Target maximum zone-centre phonon frequency without LO shift in crystals of the CsCl type: candidate search

Which of 13 crystals of the CsCl type has a maximum zone-centre phonon frequency without LO shift of 261 cm⁻¹, within 8 cm⁻¹? The maximum zone-centre phonon frequency without LO shift is calculated with r2SCAN in VASP for one candidate at a time.

Previously calculated volumes per atom of the candidates are as follows.

```
candidate  volume per atom (Å³)
ThSn                     29.209
AlCu                     12.918
HfOs                     17.002
TiPt                     15.847
TiW                      15.911
InPd                     17.531
MgCu                     15.117
MgTi                     18.720
ZrPt                     18.681
YAu                      23.080
MgTa                     18.326
CoSi                     10.542
HfPt                     18.133
```

For crystals of the CsCl type, earlier results indicate that maximum zone-centre phonon frequencies without LO shift mostly fall as volumes per atom rise. Candidates are chosen accordingly. Candidate 1, TiPt: maximum zone-centre phonon frequency without LO shift 143 cm⁻¹. That is too low. Next comes a crystal with a smaller volume per atom: AlCu, at 12.918 Å³. It gives 264 cm⁻¹. This crystal satisfies the search for 261 cm⁻¹. Total: two runs.